### Which of the crystals of space group C2/c reaches the wanted mean nearest-neighbour distance?

We search 11 crystals of space group C2/c for one with a mean nearest-neighbour distance of 1.981 Å, within 0.030 Å, and calculate each candidate in turn with PBEsol in VASP. We start from the mean atomic mass, already known for all candidates:

```
candidate  mean atomic mass (u)
NiAs2                      69.5
RbReN2F2                   56.3
Ba2TeO5                    60.3
HfTi2N3                    52.7
Li2CO3                     12.3
MnCrCdO4                   40.5
PdAs2                      85.4
VPO5                       23.1
Zr3HfO8                    48.3
Na3ICl2                    44.5
PtAs2                     115.0
```

The choice of candidates follows earlier results for crystals of space group C2/c, in which those with a higher mean atomic mass mostly show a larger mean nearest-neighbour distance. Our first calculation, for Ba2TeO5, yields 2.108 Å. This is too high, so we move to a crystal with a lower mean atomic mass: HfTi2N3, with 52.7 u. It gives 2.130 Å. The result for HfTi2N3 moves away from the target, against the rule of thumb, so the mean atomic mass does not decide everything. We need a lower result, so we take MnCrCdO4, with a lower mean atomic mass of 40.5 u. The calculation gives 1.962 Å. This crystal meets the target of 1.981 Å, so the search ends after three runs.